From a set of 10 crystals of space group R-3m, a crystal with an effective electron mass of 0.49 mₑ, within 0.01 mₑ, is to be found. For this, PBEsol calculations in GPAW are carried out on one candidate after another. The table below lists the minimum direct gap of each candidate, as obtained in earlier calculations.

| candidate | minimum direct gap (eV) |
|---|---|
| RbKSn2O3 | 0.894 |
| Zr3Hf3N8 | 0.782 |
| NaCuBr2 | 1.236 |
| NaCuCl2 | 1.518 |
| CsNaH2 | 2.254 |
| BaSnTe2 | 1.194 |
| ScAgO2 | 2.655 |
| NaCuI2 | 1.511 |
| Li4PCl | 0.619 |
| NaYF4 | 6.813 |

The choice of the next candidate is guided by earlier results for crystals of space group R-3m, in which a larger minimum direct gap is mostly accompanied by a larger effective electron mass. Beginning with Zr3Hf3N8, the calculation yields an effective electron mass of 0.24 mₑ. To bring the result up, a candidate with a larger minimum direct gap is needed. The next calculation is for ScAgO2, with a minimum direct gap of 2.655 eV, and gives 0.59 mₑ. A straight line through the last two results puts the target at a minimum direct gap of about 2.120 eV. Of the remaining candidates, CsNaH2 comes closest (2.254 eV), and it gives 0.49 mₑ. This crystal is therefore the one sought, and the search ends here.